Crystals that contain lead: identification of a crystal with a specified minimum direct gap

Among 11 crystals that contain lead, a crystal with a minimum direct gap of 1.314 eV, within 0.100 eV, was sought. The minimum direct gap was calculated for one candidate at a time with LDA in GPAW. Atomic positions and cell parameters were taken from earlier relaxations with r2SCAN. Known values of the mean atomic mass for the candidates are as follows.

| candidate | mean atomic mass (u) |
|---|---|
| ZnPb3Se2S2 (Cm) | 113.63 |
| HfSnPb2O6 (P4/mmm) | 80.76 |
| SrZr2PbO6 (P4/mmm) | 57.33 |
| SrZr2PbO6 (Cmmm) | 57.33 |
| Pb8Se5S3 (Pmm2) | 134.29 |
| CaHf2PbO6 (I-42m) | 70.03 |
| CaPbO3 (I4/mcm) | 59.05 |
| Ti2SnPbO6 (P4mm) | 51.76 |
| Pb4Se3S (P-6m2) | 137.22 |
| Pb2Sb2Te3S2 (Cm) | 122.76 |
| ZnPbSe2 (Pmn2_1) | 107.63 |

The choice of candidates relied on earlier results for crystals that contain lead, in which the minimum direct gap is mostly smaller where the mean atomic mass is higher.

The search starts with CaHf2PbO6, which gives 3.317 eV. Since the value exceeds the target, Pb2Sb2Te3S2 was taken next because of its higher mean atomic mass of 122.76 u. The result is 0.423 eV. A straight line through the last two results puts the target at a mean atomic mass of about 106.53 u. Of the remaining candidates, ZnPbSe2 (107.63 u) comes nearest and gives 1.435 eV. Connecting the last two results by a straight line gives a mean atomic mass of about 109.44 u for the target. The next candidate, ZnPb3Se2S2 (113.63 u), gives 1.316 eV. With 1.316 eV, ZnPb3Se2S2 satisfies the target of 1.314 eV. In total, four runs were made.